The pressure at which NbN (WC type) reaches a target c-axis product of resistivity and mean free path

For NbN (WC type), we search for the pressure at which the c-axis product of resistivity and mean free path equals 63.1 ×10⁻¹⁶ Ω m² within 0.6 ×10⁻¹⁶ Ω m². All runs use AM05 in VASP 6.6.1. The set of possible settings consists of 0, 3, 6, 9 and 12 GPa and nothing in between.

We start at 3 GPa and obtain 71.1 ×10⁻¹⁶ Ω m². This exceeds the target, and one point cannot tell the direction. A second run at 0 GPa gives 75.2 ×10⁻¹⁶ Ω m². The linear estimate from the last two runs points to about 8.9 GPa. We run at 9 GPa, the closest available setting, and obtain 65.8 ×10⁻¹⁶ Ω m². The last two runs, joined by a straight line, reach the target near 11.6 GPa. The run at 12 GPa, the nearest setting, returns 63.2 ×10⁻¹⁶ Ω m². That is close enough to the target 63.1 ×10⁻¹⁶ Ω m², and the search ends. It takes four runs in total.

Here are all the runs from the steps above, listed in the order in which they run.

```
pressure (GPa)  c-axis product of resistivity and mean free path (×10⁻¹⁶ Ω m²)
3                                                                         71.1
0                                                                         75.2
9                                                                         65.8
12                                                                        63.2
```